Finding the strain along [110] under uniaxial stress that gives SnO2 (rutile) a target maximum zone-centre phonon frequency without LO shift

At which strain along [110] under uniaxial stress does the maximum zone-centre phonon frequency without LO shift of SnO2 (rutile) come to 780.6 cm⁻¹, within 2.0 cm⁻¹? Calculations with HSE06 in the unnamed plane-wave code answer the question. A run is possible at -0.8, 0, +0.8 and +1.6 %, and at no setting in between or beyond.

The search begins at 0 %, which gives 775.8 cm⁻¹. That is too low, and one run does not show which way to go, so a second run follows at -0.8 %. It gives 784.2 cm⁻¹. Between -0.8 % and 0 % the result passes the target of 780.6 cm⁻¹, but both values stay outside the tolerance and no further setting is available. The best result is 784.2 cm⁻¹, at -0.8 %. A straight line through the two results reaches the target at about -0.46 %.